At which share of S replaced by Se does the mean nearest-neighbour distance of MgCdS2 (P3m1) reach 2.5124 Å, within 0.0060 Å? Calculations with PBEsol in the unnamed code answer this. Calculations can be done at 0, 25, 50, 75 and 100 % and at no other setting.

The search begins at 0 %, with a result of 2.4692 Å. A value that is too low at the outermost setting leaves a single direction open. The search therefore continues with 25 % and obtains 2.4814 Å. By a linear estimate from the last two runs, the target lies at about 89 %. The next run is at 100 %, the nearest available setting, and gives 2.5911 Å. The last two runs, joined by a straight line, point to about 46 %. At 50 %, the nearest setting available, the result is 2.5090 Å. This agrees with 2.5124 Å to within the tolerance, and the search is complete.